Strain along [010] under uniaxial stress as a control on the transverse strain of HfTiNb2N4 (P2/m)

This search targets a transverse strain of -0.3 %, within 0.1 %, for HfTiNb2N4 (P2/m). The variable is the strain along [010] under uniaxial stress, and PBEsol calculations in VASP supply each value. Only the settings -2, -1, +1 and +2 % enter the calculations, so the answer must come from among them.

A first run at +2 % returns -0.6 %. The current result is too low, and a crystal that is stretched in one direction usually shrinks across it. The next run therefore uses +1 % and yields -0.3 %. With this result inside the tolerance, the search concludes.